The question addressed here is which of 17 crystals that contain zinc has a longitudinal speed of sound of 4.59 km/s, within 0.20 km/s. The longitudinal speed of sound is calculated with SevenNet-l3i5 in SevenNet, one candidate at a time. Values of the volume per atom, known from earlier calculations, are tabulated below for all candidates.

```
candidate     structure  volume per atom (Å³)
ZnHgSe2            P3m1                 27.15
MnZn3        Cu3Au type                 13.99
ZnCdHgTe3          Imm2                 34.18
Zn4SiGeO8           I-4                 12.20
ZnCdO2              R3m                 14.64
Zn4Te3S            Pmm2                 27.06
Mg2ZnCdSe4         C2/m                 21.32
Ta2ZnO6        P4_2/mnm                 11.88
Mg3ZnSi4N8         R-3m                  8.69
Zr4Ti4ZnAg3        I4mm                 19.14
Zn4Te3Se           P3m1                 28.18
Mg5Zn2O7           Immm                  9.81
ZnCdNiSn           P3m1                 19.65
MgZnSi2O6          P2/m                  9.83
MgZnHg3Te5           Cm                 34.92
ZnSnO3             C2/m                 14.29
Zn4Te2SeS        P4/mmm                 21.35
```

Among crystals that contain zinc, a larger volume per atom has mostly gone with a lower longitudinal speed of sound in earlier results, and the search makes use of this. For Zn4Te2SeS, the first candidate, the calculated longitudinal speed of sound is 3.85 km/s. With the value too low, Zr4Ti4ZnAg3 is chosen next for its smaller volume per atom of 19.14 Å³. Its result is 4.54 km/s. The search is complete, since this crystal meets the target, 4.59 km/s.